**How the band gap of Mg2Zn2TeSeS2 (P1) depends on biaxial strain in the (001) plane: status of the search**

For Mg2Zn2TeSeS2 (P1), I want to know at which biaxial strain in the (001) plane the band gap equals 1.61 eV to within 0.02 eV. I run SIESTA with PBE at a series of settings to find out. My runs are restricted to -3, -2, -1 and 0 %.

My first calculation was at -3 %. The result is 1.93 eV.

Since the first value, taken at one end of the available settings, was too high, the remaining candidates all lie on a single side. Next comes -1 %, and it gives 1.73 eV.

From a straight line through the two most recent points, the target should be near +0.2 %. Running at 0 %, the closest available setting, gives 1.60 eV.

This meets the target within the tolerance, so I concluded the search after three runs.

For reference, here are the runs from this report in the order in which I carried them out.

\begin{tabular}{lr}
\hline
strain (\%) & band gap (eV) \\
\hline
-3 & 1.93 \\
-1 & 1.73 \\
0 & 1.60 \\
\hline
\end{tabular}